Determination of the biaxial strain in the (0001) plane at which Al2SbAs (R3m) attains a specified band gap

The aim is a band gap of 0.280 eV (tolerance 0.007 eV) for Al2SbAs (R3m), to be reached by adjusting the biaxial strain in the (0001) plane. All runs are carried out with VASP at the PBE level. Only the settings -1.6, -0.8, 0, +0.8 and +1.6 % can be used for runs.

The search is begun at -1.6 %, where 0.427 eV is found. At the outermost setting used in the first run, the value came out too high, which leaves only the settings on one side. Of these, -0.8 % is taken next and gives 0.396 eV. A linear estimate from the last two results places the target near +2.19 %. The closest setting available is +1.6 %, which yields 0.284 eV. The tolerance is met, and no further runs are needed. In all, three runs were made.

In the table below, each run is given in the order in which it was performed.

```
strain (%)  band gap (eV)
-1.6                0.427
-0.8                0.396
1.6                 0.284
```